We want to find the strain along [0001] under uniaxial stress at which Ga4TeSe3 (P3m1) has a minimum direct gap of 0.42 eV, within 0.01 eV. To find it, we use calculations with PBE+D3(BJ), carried out in VASP. Calculations are available only at the following settings: -0.5, 0, +0.5 and +1 %.

A first run at +1 % yields 0.51 eV. Since the first run already sat at one end of the range of settings and its value was too high, the remaining candidates all lie on one side of it. Of these, 0 % comes next, and it gives 0.42 eV. This is within the tolerance of the target, so the search ends here.